# Search over strain along [010] under uniaxial stress for a given volume per atom of AlGa4As5 (Cm)

For AlGa4As5 (Cm), the volume per atom depends on the strain along [010] under uniaxial stress. Runs with GFN1-xTB in tblite 0.8.0 find the strain along [010] under uniaxial stress that gives 23.667 Å³, within 0.020 Å³. Runs are possible only at -2, -1, 0, +1 and +2 %.

The first run, at 0 %, gives 23.547 Å³. The value is too low. We know that stretching a crystal usually gives it more volume. So we move to +1 %. The result is 23.660 Å³. The target 23.667 Å³ is met within the tolerance. The search ends here.